Among 13 crystals that contain oxygen, we want one with a maximum zone-centre phonon frequency without LO shift of 550.3 cm⁻¹, accepting a deviation of up to 10.0 cm⁻¹. The candidates are run one by one with PBEsol in Quantum ESPRESSO 7.5.

Below are the values of mean nearest-neighbour distance for all candidates, as obtained in earlier calculations.

```
candidate	structure	mean nearest-neighbour distance (Å)
ZnGeO2	Pmc2_1	1.8880
Ba2CuClO2	R-3m	2.2943
LiGaO2	P4/mmm	1.9084
NaScO2	I4_1/amd	2.1084
Si2As2O	Cmc2_1	1.9434
Ca6GeO8	Fm-3m	2.1693
Ge3SnO8	Immm	1.9056
TiIrO4	Cmmm	1.9690
ZrCdO3	cubic perovskite	2.2145
ScGa2InO6	P3m1	2.0108
BiOF	R-3m	2.3367
ZrSO	P4/nmm	2.3560
PbZrO3	Amm2	2.0933
```

We let earlier results guide the search. For crystals that contain oxygen, those with a larger mean nearest-neighbour distance have mostly shown a lower maximum zone-centre phonon frequency without LO shift.

For the first candidate, ZnGeO2, the result is 659.8 cm⁻¹. Too high. We therefore moved to a larger mean nearest-neighbour distance and took ScGa2InO6, with 2.0108 Å. It yields 702.7 cm⁻¹. Here the rule of thumb fails. ScGa2InO6 moves away from the target, so more than the mean nearest-neighbour distance matters. Since the value is too high, we picked Ca6GeO8, which has a larger mean nearest-neighbour distance of 2.1693 Å. The result is 518.1 cm⁻¹. From a linear estimate through the last two points, the target corresponds to a mean nearest-neighbour distance near 2.1417 Å. The closest candidate left is NaScO2, at 2.1084 Å, which yields 485.3 cm⁻¹. Against the rule of thumb, NaScO2 takes us further from the target. Clearly the mean nearest-neighbour distance is not the only factor. Since the value is too low, we picked PbZrO3, which has a smaller mean nearest-neighbour distance of 2.0933 Å. The result is 555.5 cm⁻¹. This is within the tolerance, so this crystal is the one sought.